## Searching crystals of space group I4_1/amd for a wanted c-axis Drude plasma energy

The question is which of 10 crystals of space group I4_1/amd has a c-axis Drude plasma energy of 7.13 eV, within 0.20 eV. It is answered by calculating the c-axis Drude plasma energy of the candidates one by one, with PBE in VASP 6.6.1.

From earlier calculations, the Fermi velocity is already available for every candidate. These values are shown below.

| candidate | mean Fermi velocity (×10⁵ m/s) |
|---|---|
| FeNi | 2.607 |
| Sn | 12.379 |
| CoCu | 2.839 |
| AlSb | 10.347 |
| NiCu | 2.013 |
| CuPt | 2.832 |
| FeCu | 3.241 |
| TiAl | 3.044 |
| NbAl | 4.293 |
| NiPt | 2.557 |

For crystals of space group I4_1/amd, the Fermi velocity and the c-axis Drude plasma energy have mostly risen together in earlier results: a higher Fermi velocity went with a higher c-axis Drude plasma energy. The next candidate is chosen on this basis.

A value of 5.26 eV is obtained for NbAl, the first candidate.

A higher Fermi velocity should bring the value up, so AlSb is chosen, with 10.347 ×10⁵ m/s. Its result is 7.12 eV.

With this crystal the target is reached, so no further candidates need to be calculated.